This section determines which share of Bi replaced by Se brings the density of states near the Fermi level of GaInBi2 (R3m) to 0.09 states/eV per atom within 0.01 states/eV per atom, using LAK in VASP 6.6.1. The structures were taken from an earlier relaxation with LDA. Calculations are available only at 0, 7.14, 12.5 and 25 %.

The first run, at 12.5 %, gives 0.17 states/eV per atom. This is too high, and a single run does not show which direction lowers it, so a second run is made at 25 %. It gives 0.21 states/eV per atom.

The direction was wrong, so the setting is changed to 0 % on the other side. There the value is 0.09 states/eV per atom. The result is close enough to 0.09 states/eV per atom to lie within the tolerance, so the search stops here.